We want to find the biaxial strain in the (100) plane at which Hf2TiNbN4 (Pmmm) has an in-plane stress of −10.25 GPa, to within 1.00 GPa, using PET-OMat-S calculations in UPET. Calculations are available only at the following settings: -2, -1, +1 and +2 %.

Starting at −1 %, the result is −4.82 GPa. With the result too high, we can rely on a simple physical fact: more stretching needs more tensile stress. The setting that this suggests next is −2 %, and it gives −9.98 GPa. The result lies within the tolerance of the target value, so no further runs are needed.